Task: find the pressure at which the density of Ta2MoO8 (Cmm2) reaches 6.56 g/cm³ within 0.02 g/cm³, using PET-OMat-S calculations in UPET 0.3.1. The available settings are 0, 5, 10 and 15 GPa, and no others.

The first run, at 0 GPa, gives 6.25 g/cm³.

Value too low. Since pressure raises the density, next: 10 GPa, giving 6.56 g/cm³. The target of 6.56 g/cm³ is met within the tolerance, and the search stops here.